### Matching a wanted minimum direct gap within a set of crystals that contain carbon

The task is to find a crystal with a minimum direct gap of 2.15 eV, within 0.20 eV. There are 9 crystals that contain carbon to choose from. We calculate them one by one with PBEsol+D3 in SIESTA. Earlier calculations give the formation energy of each candidate. The table below lists them.

| candidate | formation energy (eV/atom) |
|---|---|
| CO2 (C2/c) | -1.0269 |
| Si4GeC5 (R3m) | -0.1185 |
| Al2CS (P3m1) | -0.5384 |
| Si4SnC5 (I-4m2) | 0.0241 |
| Ge2CO6 (C222) | -1.2122 |
| SiSnC2 (R3m) | 0.4416 |
| SiC (P6_3mc) | -0.2672 |
| CaCO3 (R-3c) | -2.3917 |
| SiPbCS (R3m) | 0.4226 |

For crystals that contain carbon, earlier results link formation energy and minimum direct gap. Where the formation energy is higher, the minimum direct gap is mostly smaller. This helps us pick candidates.

The first candidate is Ge2CO6. Its minimum direct gap comes out as 3.03 eV. This is too high. So we pick a crystal with a higher formation energy: CO2, with -1.0269 eV/atom. It gives 6.99 eV. Against the rule of thumb, CO2 takes us away from the target. The formation energy is not the only factor. The search continues. Since the value is too high, the search moves to SiSnC2, whose formation energy is higher at 0.4416 eV/atom. Its result is 2.08 eV. With this crystal the search is complete.